Using VASP 6.6.1 with HSE06, we calculate the band gap of one candidate at a time until one of the 8 crystals of space group P2_1/m comes within 0.08 eV of 1.10 eV. Keep in mind that the structures were not relaxed with the same method: the relaxation was done with r2SCAN+D3(BJ).

To guide the search we use the mean atomic mass, already known for each candidate and listed below.

| candidate | mean atomic mass (u) |
|---|---|
| ScSbTe2Se | 100 |
| Sb4Se3S3 | 82 |
| MoS2 | 53 |
| ZrS3 | 47 |
| WMoSe3S | 91 |
| MoTe2 | 117 |
| P4S5 | 32 |
| ZrTe3 | 119 |

For crystals of space group P2_1/m, earlier results give a useful rule: the mean atomic mass and the band gap mostly move in opposite directions, so a higher mean atomic mass points to a smaller band gap. We let this guide the search. We start with MoS2. Its band gap is 0.00 eV. We fell short, so next comes P4S5, whose mean atomic mass of 32 u is lower. Its result is 3.25 eV. Fitting a straight line through the last two points, we aim for a mean atomic mass of about 46 u. That leads us to ZrS3 (47 u), which gives 1.99 eV. After three runs, the search ends without a match. The results so far, together with the rule that guided the search, place the wanted crystal at a mean atomic mass between 47 u and 53 u, but none of the untried candidates falls in that range. The closest result was that of ZrS3, at 1.99 eV.